Problem: which of 13 crystals that contain lanthanum has a formation energy of −3.2902 eV/atom within 0.1000 eV/atom? The formation energy is calculated one candidate at a time with PBE in SIESTA. The following table gives the known mean atomic mass of all candidates.

```json
[
  {"candidate": "LaCl3", "structure": "P6_3/m", "mean atomic mass (u)": 61},
  {"candidate": "La2Zn17", "structure": "R-3m", "mean atomic mass (u)": 73},
  {"candidate": "NaLaHf2O6", "structure": "Amm2", "mean atomic mass (u)": 61},
  {"candidate": "CaLa4CdSe8", "structure": "I-4", "mean atomic mass (u)": 96},
  {"candidate": "LaTiSO2", "structure": "P4/mmm", "mean atomic mass (u)": 50},
  {"candidate": "LaMgHg2", "structure": "Heusler", "mean atomic mass (u)": 141},
  {"candidate": "LaMo6Se8", "structure": "R-3", "mean atomic mass (u)": 90},
  {"candidate": "LaSeBr", "structure": "Pnma", "mean atomic mass (u)": 99},
  {"candidate": "La2FeMoSn2", "structure": "P-4m2", "mean atomic mass (u)": 111},
  {"candidate": "LaY3Al4O12", "structure": "Im-3m", "mean atomic mass (u)": 35},
  {"candidate": "NaLaIrO4", "structure": "I4mm", "mean atomic mass (u)": 60},
  {"candidate": "LaMoN3", "structure": "P4mm", "mean atomic mass (u)": 55},
  {"candidate": "CaLa2Cu2O6", "structure": "I4/mmm", "mean atomic mass (u)": 49}
]
```

In earlier results for crystals that contain lanthanum, the formation energy mostly rises with the mean atomic mass: a higher mean atomic mass goes with a higher formation energy. The candidates are chosen accordingly.

Calculation begins with LaMgHg2, which gives −0.5273 eV/atom. Too high. Next: NaLaHf2O6, with a lower mean atomic mass (61 u). Result: −3.2692 eV/atom. The tolerance is met, and this crystal is the one looked for. The search took two runs.